Goal: find one of 12 crystals that contain copper with a Debye temperature of 420.19 K, within 8.00 K. Candidates are calculated one by one with MACE-MPA-0 in MACE.

Below is the volume per atom for each candidate. These values come from earlier calculations.

| candidate | structure | volume per atom (Å³) |
|---|---|---|
| Ga2InCuO4 | P-6m2 | 12.4 |
| LaYCu2Te2O2 | P4mm | 19.7 |
| Mn2Ni3Cu3 | P-4m2 | 12.1 |
| AlNiCu2 | P3m1 | 12.3 |
| Al6Cu5Ir | Pmmm | 13.3 |
| InCu9SnSb | P4mm | 14.5 |
| Co3Ni3CuPt | P-4m2 | 11.7 |
| NiCu3Ir4 | P2 | 13.2 |
| Al4CdCuO8 | F-43m | 10.3 |
| Al5Ni2CuPtIr | Cm | 14.4 |
| Cu3AgAu2Sn2 | Amm2 | 17.3 |
| CdCu2GeSe2S2 | C2 | 22.1 |

In earlier results for crystals that contain copper, the volume per atom and the Debye temperature mostly move in opposite directions. A larger volume per atom points to a lower Debye temperature. This guides the search.

We start with CdCu2GeSe2S2. It gives 248.03 K. Below the target, so we move to a smaller volume per atom. Cu3AgAu2Sn2 has 17.3 Å³ and gives 149.42 K. Cu3AgAu2Sn2 goes the wrong way. The volume per atom alone does not decide the result. We continue. As the value was too low, Co3Ni3CuPt was taken next because of its smaller volume per atom of 11.7 Å³. A value of 451.10 K was obtained. The last two results give a linear estimate: a volume per atom of about 12.3 Å³. Of the candidates left, AlNiCu2 is closest, at 12.3 Å³. It gives 390.58 K. The result is below the target. Next is Mn2Ni3Cu3, whose volume per atom is smaller, at 12.1 Å³. It gives 426.64 K. This crystal is the match. The search took five runs.